Which of these 11 films with (100) faces that contain arsenic reaches a minimum direct gap of 1.072 eV (within 0.050 eV)? We check one candidate after another with r2SCAN calculations in VASP. For each candidate, the mean nearest-neighbour distance is already known from earlier calculations:

```
candidate         crystal structure    film  mean nearest-neighbour distance (Å)
In3As2P(100)                   Imm2   4.3 Å                                 2.53
Ga2InAs2P(100)                 Imm2   4.1 Å                                 2.37
AlInAs2(100)                 Pmn2_1   6.2 Å                                 2.49
BaCdAsF(100)                 P4/nmm   4.4 Å                                 2.59
Ga5As4P(100)                   Imm2   4.0 Å                                 2.35
In3SbAsP(100)                  Imm2  10.9 Å                                 2.63
Ga3In2SbAs4(100)              I-4m2   8.4 Å                                 2.52
SrZnAsF(100)                 P4/nmm   8.1 Å                                 2.43
Al2B3As5(100)                    C2  16.5 Å                                 2.17
AlGa2SbAs2(100)               I-4m2   4.1 Å                                 2.43
Ga2InSbAs2(100)                Imm2   6.3 Å                                 2.51
```

The choice is guided by a trend seen in earlier results for films with (100) faces that contain arsenic: the ones with a larger mean nearest-neighbour distance mostly have a smaller minimum direct gap.

We start with Ga2InAs2P(100), which gives 2.107 eV.

To bring the value down, we choose a crystal with a larger mean nearest-neighbour distance, namely In3SbAsP(100) (2.63 Å). The result is 0.778 eV.

Drawing a straight line through the last two points, the target should be near a mean nearest-neighbour distance of 2.57 Å. We take BaCdAsF(100) (2.59 Å), the nearest one left, and get 1.090 eV.

This is close enough to the target of 1.072 eV, so the search ends with this crystal after three runs.